## Effect of strain along [001] under uniaxial stress on the minimum direct gap of AlF3 (ReO3 type)

The aim is the strain along [001] under uniaxial stress giving AlF3 (ReO3 type) a minimum direct gap of 8.305 eV, within 0.020 eV, found by PBE calculations in Elk. Structures had previously been relaxed with PBEsol. Values exist only at -1.5, 0, +1.5 and +3 %, with no intermediate settings.

A first calculation at 0 % yields 8.511 eV. The result exceeds the target, and a single run fixes no direction, so a trial at +3 % is made, giving 8.085 eV. A linear estimate places the target at about +1.5 %. The run at the nearest setting, +1.5 %, yields 8.313 eV. The target of 8.305 eV is thus met within the tolerance.